The target is a lattice parameter c of 5.67 Å for TaNbN2 (C2/m), within 0.01 Å, and the variable to adjust is the pressure. Each run was a calculation with MACE-MPA-0 in MACE 0.3.16. It should be said that runs could only be carried out at 0, 1.5, 3 and 6 GPa, and no intermediate settings were considered.

A first run was made at 6 GPa, and the result is 5.54 Å. It is known that pressure usually shortens the lattice parameters. As the result up to this point was too low, this pointed towards 1.5 GPa, which gave 5.70 Å.

A linear estimate from the last two runs puts the target at roughly 2.3 GPa, so the next run was at 3 GPa, the closest setting available. It gives 5.67 Å. The result is within the tolerance of the target, so the search finished after three runs.